### Searching crystals of space group P-1 for a target mean nearest-neighbour distance

The aim is to find, among 11 crystals of space group P-1, one whose mean nearest-neighbour distance is 2.034 Å within 0.040 Å. Candidates are done one at a time, with PBE in VASP 6.6.1. Known beforehand is the mean atomic mass of every candidate:

```
candidate	mean atomic mass (u)
Cd2CoNiSb8	109.7
Ta4AgBiO12	68.5
LaLuTa2O8	67.0
BiSbAs2O10	45.8
Sr5Sb2PO12	45.2
CoCuAs2P2	55.7
SiGeS4O12	23.4
V2ZnP4O14	24.5
NaLiAg8Cl10	62.4
KInBP2HO9	24.8
Sr5P3O12	36.2
```

In crystals of space group P-1, mean atomic mass and mean nearest-neighbour distance mostly rise together, according to earlier results. So a higher mean atomic mass points to a larger mean nearest-neighbour distance. This guides the choice.

The first calculation, for CoCuAs2P2, gives 2.289 Å.

That is too high. The next candidate has a lower mean atomic mass. It is Sr5P3O12, at 36.2 u, and it gives 1.909 Å.

A straight line through the last two results reaches the target at a mean atomic mass near 42.6 u. The closest candidate still left is Sr5Sb2PO12 (45.2 u), which gives 2.030 Å.

This crystal meets the target of 2.034 Å. The search stops here.